### The maximum zone-centre phonon frequency without LO shift of LaTaSi2O8 (I-4m2) as a function of pressure, and where it meets the target

We want to find the pressure at which LaTaSi2O8 (I-4m2) has a maximum zone-centre phonon frequency without LO shift of 1048.35 cm⁻¹, within 2.00 cm⁻¹. The runs are done with SevenNet-0+D3(BJ), using SevenNet 0.13.0. We should keep in mind that runs can only be made at the following settings: 0, 2.5, 5 and 7.5 GPa.

A first run at 5 GPa yields 1062.64 cm⁻¹. We are too high, but one run does not show which direction lowers the value. A second run at 7.5 GPa gives 1076.45 cm⁻¹. A straight line through the last two runs reaches the target at about 2.4 GPa. The nearest available setting is 2.5 GPa, and it gives 1048.67 cm⁻¹. The result is close enough to the target of 1048.35 cm⁻¹, and no further runs are needed.